At which strain along the line at right angles to a shortest lattice vector under uniaxial stress does the minimum direct gap of WMoS4 (single layer) come to 1.88 eV, within 0.01 eV? Calculations with r2SCAN in GPAW answer the question. For this question, the data set offers runs at -2, -1, 0, +1 and +2 % and nowhere else.

A first run at 0 % returns 1.81 eV. The value lies below the target. A single run cannot tell the direction, so we try +1 % next and obtain 1.77 eV. A linear estimate from the last two runs puts the target near -1.7 %. We run at -2 %, the closest setting available, and obtain 1.88 eV. This lies within the tolerance, so the search stops.